Here is how I looked for the biaxial strain in the (0001) plane that brings the isotopically pure lattice thermal conductivity at 300 K of AlN (wurtzite) to 271.51 W/(m K), within 5.00 W/(m K). All runs used PET-MAD-S 1.6+D3(BJ) in UPET. Runs are possible at -2, -1, 0, +1 and +2 % and at no setting in between.

First I tried 0 % and got 296.98 W/(m K).

Since the value was too high and a single run gives no direction, I tried -1 % next and got 325.49 W/(m K).

The last two runs, joined by a straight line, point to roughly +0.9 %. I used +1 %, the closest available, and it gave 271.47 W/(m K).

Since that falls inside the tolerance, no further runs were needed. In total it took three runs.